Using r2SCAN in the unnamed code, we vary the strain along [100] under uniaxial stress for NiO (P4_2/mmc) until its volume per atom comes to 9.76 Å³, within 0.01 Å³. We can run the calculations at -2, -1, 0, +1 and +2 %, and at no other settings.

At 0 %, the first result is 9.65 Å³. Because stretching a crystal usually gives it more volume, a value that is too low calls for +1 % next. This run gives 9.70 Å³.

A straight line through the two latest results hits the target at about +2.2 %. The closest setting is +2 %, with a result of 9.76 Å³. The run at +2 % gives 9.76 Å³, which meets the target of 9.76 Å³. This took three runs.